Which of 10 crystals of space group P4/mmm that contain sulfur has a volume per atom of 23.6 Å³, to within 0.3 Å³? The volume per atom is calculated for one candidate after another with PET-OMat-S in UPET.

Below, each candidate is listed with its known mean atomic mass.

| candidate | mean atomic mass (u) |
|---|---|
| WSO2 | 61.97 |
| BaTi2PbS6 | 63.26 |
| Ba2SeS | 96.42 |
| CdPbSeS | 107.66 |
| SrTi2PbS6 | 58.29 |
| KNaTa2S6 | 61.63 |
| AlTlSeS | 85.60 |
| CaTi2PbS6 | 53.54 |
| Cd2SeS | 83.96 |
| La2NiSiS6 | 55.70 |

For crystals of space group P4/mmm that contain sulfur, earlier results indicate that volume per atom is mostly larger where mean atomic mass is higher. The search uses this to pick candidates.

Starting with Cd2SeS, the calculation gives 22.3 Å³. Too low. Next is AlTlSeS, whose mean atomic mass of 85.60 u is higher, with a result of 23.4 Å³. This crystal is the one that was looked for, and the search ends here.